Using PBE in VASP, I searched for the biaxial strain in the (11-20) plane at which Re (hcp) has a density of 20.48 g/cm³, within 0.04 g/cm³. Calculations are possible at 0, +1, +2 and +3 % only, and at no other setting.

A first calculation at 0 % gives 20.71 g/cm³. So far the value is too high. Since stretching a crystal usually lowers its density, I moved to +2 %, which gives 20.19 g/cm³. A straight line through the last two runs reaches the target at about +0.9 %. The nearest setting available is +1 %, which gives 20.45 g/cm³. With this result the search is finished, after three runs in total.